The question is this. At which pressure does the minimum direct gap of B2SbAs (R3m) reach 1.511 eV, within 0.020 eV? Calculations with PBEsol in VASP 6.6.1 will answer it. The choice of setting is limited. A run can be made at 0, 2, 4 and 8 GPa only.

The first run, at 0 GPa, gives 1.382 eV. The value from the first run is too low. That run used the outermost setting, so nothing lies further in that direction. We therefore turn to 2 GPa, and obtain 1.470 eV. Progress was made, but not enough. Moving further, to 4 GPa, we obtain 1.553 eV. No available setting meets the target. The results for 2 GPa and 4 GPa enclose 1.511 eV, yet both fall outside the tolerance. Of these, 2 GPa comes nearest, with 1.470 eV. Linear interpolation places the target at about 3.0 GPa.